Ag (fcc): finding the biaxial strain in the (001) plane that gives a chosen c-axis Drude plasma energy

Using PBEsol in the unnamed code, I searched for the biaxial strain in the (001) plane that brings the c-axis Drude plasma energy of Ag (fcc) to 9.194 eV, within 0.005 eV. The settings are limited to -1.5, -0.75, +0.75 and +1.5 %, so any run has to use one of them.

My first run was at +0.75 %. It gave 9.178 eV. The result lies below the target, but one run says nothing about the direction, so I added a run at +1.5 %. That gave 9.148 eV. Wrong direction. On the other side, at -1.5 %, I got 9.238 eV. A straight line through the last two runs reaches the target at about -0.03 %. The nearest setting available is -0.75 %, and it gave 9.204 eV. No setting met the tolerance. The target of 9.194 eV lies between the results for -0.75 % and +0.75 %, which are neighbouring settings, but neither result is close enough. The closer of the two is -0.75 %, at 9.204 eV. A straight line between the two results reaches the target at about -0.17 %.